## On the choice of biaxial strain in the (100) plane that gives Fe4Ni (C2/m) a desired net spin moment per atom

The question here is at which biaxial strain in the (100) plane the net spin moment per atom of Fe4Ni (C2/m) reaches 2.085 μB, within 0.010 μB, and calculations with PBE in VASP are used to answer it. Only the settings -1.5, 0, +1.5 and +3 % are open to calculation, which means that the value in question has to be located within this fixed set.

The search opens with a run at 0 %, which gives 2.106 μB. As the result is too high and one run is not enough to tell the direction, we try +1.5 % next, which gives 2.169 μB. This moved away from the target, so we turn to the other side and try -1.5 %, which gives 2.052 μB. The search therefore stops here. The target value 2.085 μB lies between the results for the adjacent settings -1.5 % and 0 %, but both miss it by more than the tolerance allows. The better of the two is 0 %, with 2.106 μB, while a straight line through both results meets the target at approximately -0.6 %.